## Dependence of the minimum direct gap of Zr2SiGeO8 (I-4) on the strain along [100] under uniaxial stress

For Zr2SiGeO8 (I-4), the strain along [100] under uniaxial stress is varied until the calculated minimum direct gap equals 6.177 eV within 0.009 eV. All runs use HSE06@PBE in GPAW. All structures had first been relaxed using PBE, and these calculations start from the relaxed geometries. Calculations are available only at the settings -1.6, -0.8, 0, +0.8 and +1.6 %.

A first calculation at 0 % gives a value of 6.202 eV. The value is above the target, and one result alone does not indicate the direction to go. A second run at −0.8 % gives 6.241 eV.

A straight line fitted to the previous two runs crosses the target at about +0.51 %. The next calculation uses the closest available setting, +0.8 %, and yields 6.158 eV. Between the neighbouring settings 0 % and +0.8 %, the result passes the target of 6.177 eV, but neither setting gives a value within the tolerance. The closest result, 6.158 eV, belongs to +0.8 %. A linear estimate between the two puts the target at about +0.45 %.